# On the biaxial strain in the (0001) plane required for a given minimum direct gap of AlIn6As2P5 (R3m)

The question considered here is which biaxial strain in the (0001) plane gives AlIn6As2P5 (R3m) a minimum direct gap of 0.36 eV, to within 0.01 eV. It is answered with PBEsol calculations carried out in SIESTA. The set of settings at which calculations were possible is limited to -1.5, 0, +1.5 and +3 %.

The first calculation, at 0 %, gives 0.40 eV.

The result exceeds the target, but one run alone does not show which way to move. A second run at +3 % gives 0.30 eV.

The last two results, joined by a straight line, indicate a setting of about +1.2 %. The next run uses the closest available value, +1.5 %, and gives 0.35 eV.

This lies within the tolerance around the target of 0.36 eV, and the search ends after three runs.